## Search over strain along [0001] under uniaxial stress for a target density in Re (P6_3/mmc)

The task was to find the strain along [0001] under uniaxial stress at which the density of Re (P6_3/mmc) reached 20.49 g/cm³, within 0.02 g/cm³. This was determined with PBE calculations in VASP 6.6.1. The calculations could be set up at 0, +1, +2 and +3 % and at no other settings.

The search started at +1 %, which gave 20.61 g/cm³. It was known that stretching a crystal usually lowers its density. As the current value was too high, the search moved to +3 %, which gave 20.38 g/cm³. The last two runs, joined by a straight line, indicated about +2.0 %. At +2 %, the closest available, the result was 20.50 g/cm³. That value lay within the tolerance, and the search was closed.